**CsPbIBr2 (P4/mmm): the biaxial strain in the (100) plane for a given minimum direct gap**

At which biaxial strain in the (100) plane does the minimum direct gap of CsPbIBr2 (P4/mmm) reach 1.48 eV, within 0.01 eV? Calculations with SCAN in VASP 6.6.1 answer this. The structures were relaxed with PBEsol before these calculations. The available settings are limited to -0.8, 0, +0.8 and +1.6 %.

The first run, at 0 %, gives 1.53 eV. The result lies above the target. The direction is not yet known from a single run. A second run at +0.8 % gives 1.56 eV. Joined by a straight line, the last two runs reach the target at about -1.33 %. So the next run is at -0.8 %, the nearest setting available. It gives 1.48 eV. This meets the target of 1.48 eV. The search took three runs.